A search was made among 9 crystals that contain germanium for a minimum direct gap of 1.114 eV, within 0.020 eV, with each candidate calculated in turn using PBEsol in FLEUR MaX-R8.1. The atomic positions and cell shapes were taken from an earlier relaxation with PBE. The mean atomic mass of each candidate was already known and is listed in the following table.

| candidate | structure | mean atomic mass (u) |
|---|---|---|
| HfPtGe | half-Heusler | 149 |
| HfGe3O8 | Pmmm | 44 |
| ZrGeO4 | Cmmm | 38 |
| Cs2GePbBr6 | P4/mmm | 103 |
| TiGeO3 | cubic perovskite | 34 |
| CsGeBr3 | R3m | 89 |
| Si5Ge | P3m1 | 36 |
| GeSnO4 | P-42_1m | 43 |
| Zn2GeSnO6 | R3 | 42 |

Among crystals that contain germanium, a higher mean atomic mass had been found mostly to go with a smaller minimum direct gap in earlier results. The search made use of this trend.

1. Starting with GeSnO4, the calculation gave 0.600 eV.
2. As the value fell short of the target, the next candidate was TiGeO3, whose mean atomic mass was lower at 34 u. The result was 2.075 eV.
3. The value lay above the target, so the search moved to a higher mean atomic mass. For Zn2GeSnO6, with 42 u, the calculation gave 1.116 eV.

With this result the search was complete, as the crystal met the target.